I looked for a crystal among 10 crystals of space group P6_3/mmc with a transverse speed of sound of 2.01 km/s, within 0.04 km/s, calculating the transverse speed of sound for one candidate at a time with PBEsol in VASP 6.6.1.

Each candidate's volume per atom was already available from earlier calculations. I list them here.

```
candidate  volume per atom (Å³)
BaAuSb                     30.0
Sn                         34.9
GaBiO3                     13.5
BaAgBi                     31.9
BaLiBi                     32.1
KZnAs                      25.9
ZrAs                       19.9
ZrOs2                      16.5
RbAuTe                     32.9
InAuTe                     26.6
```

For crystals of space group P6_3/mmc, earlier calculations show that the transverse speed of sound mostly falls as the volume per atom rises: a larger volume per atom usually comes with a lower transverse speed of sound. This guided my choice. Starting with ZrOs2, I obtain 2.48 km/s. The value is above the target. Moving to a larger volume per atom, I calculated ZrAs, whose volume per atom is 19.9 Å³, and found 3.18 km/s. This does not follow the rule of thumb: ZrAs lies further from the target. The volume per atom alone therefore does not decide the result, and I continued. To bring the result down, I turned to Sn, which has a larger volume per atom of 34.9 Å³. Its result is 1.98 km/s. The search therefore ends here, with this crystal as the one sought.